At which biaxial strain in the (001) plane does the band gap of Ti3SiO8 (C2/m) reach 1.362 eV, within 0.006 eV? This section answers the question with PBE calculations in VASP 6.6.1. Calculations are available at -0.8, 0, +0.8 and +1.6 % and at no other settings.

At 0 %, the first run gives a value of 1.465 eV.

We are above the target, but one run cannot tell us the direction. A second run at +1.6 % gives 1.364 eV. This meets the tolerance, and the search finishes.